The lattice parameter a of Li2S (antifluorite) was to be brought to 5.44 Å, within 0.01 Å, by choosing the pressure. Each run used PET-OMAD-S in UPET. Runs were possible only at 0, 1.5, 3 and 6 GPa.

The search started at 1.5 GPa, which gave 5.59 Å. It is known that pressure usually shortens the lattice parameters. Because the current value was too high, 6 GPa was chosen next. It gave 5.44 Å. As this lay within the tolerance, the search stopped here, having used two runs.